The aim is to identify one of 12 crystals of space group Pnnm with a longitudinal speed of sound of 8.1 km/s, accurate to 0.1 km/s, and PBE calculations in CP2K 2026.2 are carried out candidate by candidate. The table below lists the mean nearest-neighbour distance of each candidate, taken from earlier calculations.

```
candidate,mean nearest-neighbour distance (Å)
RuSb2,2.67
FeSe2,2.38
RuAs2,2.47
OsSe2,2.48
FeP2,2.25
RuSe2,2.48
OsAs2,2.47
OsP2,2.29
RuP2,2.29
PtAs2,2.49
FeS2,2.24
FeAs2,2.37
```

The choice of candidates was guided by earlier results for crystals of space group Pnnm, in which a larger mean nearest-neighbour distance is mostly accompanied by a lower longitudinal speed of sound.

1. Beginning with OsAs2, one obtains a longitudinal speed of sound of 5.5 km/s.
2. Since the target is undershot, the next candidate is FeS2, whose mean nearest-neighbour distance is smaller at 2.24 Å, and it returns 8.1 km/s.

This crystal is therefore the one that was sought, and the search ended there.